**Target shortest interatomic distance of CoSi2 (Fm-3m) and the corresponding pressure**

We require the pressure that brings the shortest interatomic distance of CoSi2 (Fm-3m) to 2.295 Å (tolerance 0.002 Å). Runs were made with the unnamed plane-wave code at the r2SCAN level. For this study, calculations are possible at -2, -1, 0, 1.8, 4.2, 9, 18, 30 and 45 GPa and at no other setting.

The first run, at 0 GPa, gives 2.301 Å. The result stands too high, and pressure usually brings the atoms closer together. On that basis 18 GPa is chosen next and gives 2.243 Å. A straight line through the last two runs reaches the target at about 1.9 GPa. The nearest available setting is 1.8 GPa, which gives 2.295 Å. The result is within tolerance of the target of 2.295 Å, and the search closes here.